The goal is a crystal with a Young's modulus of 77.4 GPa. A deviation of up to 3.0 GPa is accepted. There are 9 crystals that contain arsenic to choose from. We calculate them one by one with PET-OMAD-S in UPET. Earlier calculations provide the mean nearest-neighbour distance for each candidate, as listed in the table.

| candidate | mean nearest-neighbour distance (Å) |
|---|---|
| Ga3In2AsN6 (P3m1) | 1.992 |
| Ga3InAsP3 (P3m1) | 2.395 |
| Be2Pb2AsP3 (R3m) | 2.329 |
| Ba2Mg4Sb3As (Cm) | 2.915 |
| Al3InBAs5 (R3m) | 2.366 |
| Na6AsPSe8 (P-4) | 2.540 |
| Ga5AsP4 (R3m) | 2.361 |
| CaCd2BiAs (P3m1) | 2.858 |
| Al6GaBAs8 (P-42m) | 2.348 |

Earlier work on crystals that contain arsenic shows a trend. A larger mean nearest-neighbour distance mostly comes with a lower Young's modulus. The next candidate is chosen with this in mind.

For Ga5AsP4, the first candidate, the Young's modulus is 109.5 GPa.

The value exceeds the target. A larger mean nearest-neighbour distance is called for. Na6AsPSe8 has 2.540 Å and gives 24.2 GPa.

The last two results suggest, on a straight line, a mean nearest-neighbour distance of about 2.428 Å. So Ga3InAsP3 comes next, with 2.395 Å. It gives 95.0 GPa.

No crystal was found. The window for the mean nearest-neighbour distance was 2.395 Å to 2.540 Å. This window follows from the data and from the rule behind the search. None of the untried candidates falls inside it. The closest result was 95.0 GPa, for Ga3InAsP3.